The task is to find the strain along [010] under uniaxial stress that brings the density of Ta2Nb2AsP3 (C2) to 9.22 g/cm³, within 0.01 g/cm³. Each run is a calculation with PET-MAD-S 1.6 in UPET. The choice of setting is limited. A run can be made at -3, -2, -1 and 0 % only.

At -1 %, the starting point, the value is 9.18 g/cm³. So far the result is too low. It is known that stretching a crystal usually lowers its density. The search therefore moves to -2 %. The value there is 9.22 g/cm³. The result is close enough to 9.22 g/cm³. The search is complete after two runs.